Using the unnamed code with r2SCAN, I looked for the biaxial strain in the plane normal to [001] at which the shortest interatomic distance of Te (P3_121) came to 2.842 Å, allowing a deviation of 0.002 Å. I was limited to runs at -2.35, 0, +0.61, +1.64, +3.38 and +3.71 %, so no intermediate settings were tried.

The first run, at 0 %, gave 2.827 Å.
This was too low. With only one result I could not tell which way to move, so the second run was at +3.38 %, giving 2.808 Å.
A linear estimate from the previous two points gave about −2.67 %. I ran the nearest available setting, −2.35 %, which gave 2.842 Å.
Since that was close enough to 2.842 Å, no further runs were needed.